# Matching a wanted density among crystals of two elements

Our goal is a crystal with a density of 8.2 g/cm³, within 0.6 g/cm³, among 14 crystals of two elements. With MACE-MPA-0 in MACE 0.3.16, we calculate one candidate at a time until we find one.

For each candidate we already know the mean atomic mass, as listed below.

| candidate | mean atomic mass (u) |
|---|---|
| Ta2V (Fmmm) | 137.61 |
| NbIr3 (P6_3/mmc) | 167.39 |
| ZrSe2 (I4_1/amd) | 83.06 |
| GeSe2 (P4_12_12) | 76.86 |
| NiRu3 (Pmmm) | 90.48 |
| Ta3Re7 (P3m1) | 184.63 |
| Nb3Ni (Cu3Au type) | 84.35 |
| Mg5Al3 (Amm2) | 25.31 |
| AlCu3 (Cu3Au type) | 54.41 |
| RuSi (P2_13) | 64.58 |
| TiCl2 (fluorite) | 39.59 |
| SiSe2 (C2) | 62.01 |
| VP (P6_3/mmc) | 40.96 |
| ScNb (P-6m2) | 68.93 |

For crystals of two elements, earlier results suggest that a higher mean atomic mass mostly goes with a higher density. This trend helps us decide which candidate to try next. We start with GeSe2, whose density comes out as 4.5 g/cm³. Because the value is below the target, we look for a higher mean atomic mass and take NiRu3 (90.48 u). Its result is 11.3 g/cm³. From the last two results, a linear estimate gives a mean atomic mass of roughly 84.27 u. Among the candidates left, Nb3Ni is nearest with 84.35 u. The result is 8.6 g/cm³. This crystal is therefore the one we were looking for, and the search ends here.